Determination of the pressure at which InAg2Au (Heusler) attains a specified mean nearest-neighbour distance

The task is to find the pressure at which InAg2Au (Heusler) has a mean nearest-neighbour distance of 2.83 Å, to within 0.01 Å. The answer is sought through WC calculations in SIESTA. The settings open to calculation are restricted to 0, 3, 6 and 12 GPa.

At 0 GPa, the starting point, the result is 2.86 Å. The search has so far produced a value that is too high. Because pressure usually brings the atoms closer together, it proceeds to 3 GPa, where the result is 2.83 Å. That result lies within the tolerance, and the search is complete.